Which of 10 point defects in crystals that contain germanium has a substitution energy of 1.93 eV, within 0.10 eV? We calculate the substitution energy one candidate at a time with PET-OMat-S in UPET 0.3.1. The change in volume per atom of each candidate is known from earlier calculations and is listed in the following table.

| candidate | crystal structure | defect | change in volume (%) |
|---|---|---|---|
| CuAgHgGeTe4 | I-4 | Ga-doped, cell of 32 atoms | -0.302 |
| SiGeO4 | Cmmm | Al-doped, cell of 24 atoms | 1.944 |
| GeSnO4 | Cmmm | In-doped, cell of 24 atoms | 4.775 |
| MgGeO3 | R-3 | Ag-doped, cell of 40 atoms | 2.367 |
| Si4GeC3 | Amm2 | Sb-doped, cell of 32 atoms | 2.021 |
| Zr4Co7Ge6 | Im-3m | Hf-doped, cell of 34 atoms | -0.224 |
| WSiGe | Pmmn | Zr-doped, cell of 24 atoms | 2.340 |
| Hf2GeO6 | C222 | In-doped, cell of 36 atoms | 3.118 |
| TiNbGe4 | Amm2 | Mg-doped, cell of 30 atoms | 1.534 |
| ZrHfGe2S2 | P4mm | Br-doped, cell of 24 atoms | 1.642 |

Previous results for point defects in crystals that contain germanium suggest that their substitution energy mostly rises with the change in volume per atom, being higher where the change in volume per atom is larger. This relation guided which candidates were tried. The search starts with Hf-doped Zr4Co7Ge6, for which the substitution energy is 0.11 eV. Since the result lies below the target, we turn to a crystal with a larger change in volume per atom, namely Mg-doped TiNbGe4 (1.534 %), which yields 1.88 eV. Since this result lies within the tolerance, the crystal is the one sought, and no further candidates were needed.